We looked for a crystal with an ionisation energy of 5.238 eV, within 0.020 eV, among 8 sheets that contain cadmium. Each candidate was calculated in turn with WC in GPAW. All structures used here had first been relaxed with PBEsol. The table below lists the band gap of the candidates, taken from earlier calculations.

| candidate | band gap (eV) |
|---|---|
| CdBi2S4 | 1.02 |
| CdBiClO2 | 3.22 |
| CdBiS2Cl | 1.20 |
| MnCdBr2Cl2 | 1.98 |
| CdS | 0.75 |
| CdBiSe2Cl | 0.72 |
| MnCdBr4 | 1.80 |
| MnCdCl4 | 2.07 |

In choosing among the candidates, use was made of earlier results for sheets that contain cadmium: those with a larger band gap had mostly shown a higher ionisation energy.

Starting with CdBiS2Cl, the calculation gave 5.827 eV. The value lay above the target. The next candidate therefore had a smaller band gap: CdS, with 0.75 eV, which gave 5.226 eV. With this, the crystal in question had been found, and the search concluded.